Runs with PBEsol in VASP are used to determine the biaxial strain in the (001) plane at which Zn2SeS (P-4m2) has a minimum direct gap of 1.492 eV, within 0.010 eV. Calculations are available only at 0, +1.5, +3 and +4.5 %.

At 0 %, the first calculation gives 1.546 eV. With the first result too high at an end of the range, only one side of the settings was left to try. Setting +1.5 % came next and yielded 1.491 eV. As this is within the tolerance around the target, the search ends. An interpolation between the runs puts the point of exactly 1.492 eV at roughly +1.47 %.